At which pressure does the minimum optical phonon frequency of SrCu2O3 (Cmmm) come to 120.82 cm⁻¹, within 0.60 cm⁻¹? This is answered with r2SCAN in the unnamed code. Runs are available only at 0, 1.5, 3 and 4.5 GPa.

The first run, at 3 GPa, gives 130.27 cm⁻¹. This is too high. One run does not show which way to go. So a second run is made at 1.5 GPa. It gives 126.13 cm⁻¹. A linear estimate from the last two runs puts the target near -0.4 GPa. The closest available setting is 0 GPa, which gives 121.23 cm⁻¹. This meets the target of 120.82 cm⁻¹ within the tolerance. The search is complete.